The biaxial strain in the (001) plane at which the mean nearest-neighbour distance of Mg2C3 (Pnnm) equals 1.6655 Å, to within 0.0010 Å, is found by calculations in VASP 6.6.1 with PBEsol. The calculations are restricted to the settings -3.6, -2.4, -1.2 and 0 %.

Starting at 0 % gives 1.6731 Å. The current result is too high. It is known that stretching a crystal usually moves its atoms apart. The search therefore moves to -1.2 %, which yields 1.6655 Å. The result lies within the tolerance, and the search stops here, after two runs.